This section traces a search for the biaxial strain in the (0001) plane at which the density of Ga2In2Se3S (P3m1) equals 5.149 g/cm³, within 0.010 g/cm³, based on PBE+D3(BJ) calculations performed in VASP 6.6.1. It should be kept in mind that the calculations were restricted to -3, -2, -1 and 0 %.

At −2 %, the initial run returns 5.219 g/cm³. The current value is too high, and the physics offers a clear guide here: stretching a crystal usually lowers its density. Following this, the search turns to −1 %, where the value is 5.143 g/cm³. With the result now inside the tolerance, the search ends. It required two runs in all. An interpolation between the runs places the exact value of 5.149 g/cm³ near −1.08 %.